Using the biaxial strain in its plane to reach a given ionisation energy for Ge2SeS (single layer)

At what biaxial strain in its plane does the ionisation energy of Ge2SeS (single layer) reach 4.656 eV, to within 0.030 eV? We answer this with calculations using LDA in VASP. Calculations are possible at 0, +1, +2 and +4 %, but not at any setting in between.

At 0 %, the first calculation gives 4.506 eV. At the extreme setting the value is too low. With no setting further out to try, the search has to continue on the opposite side, and +1 % is the next candidate. Its result is 4.674 eV. This is within the tolerance, so the search stops here.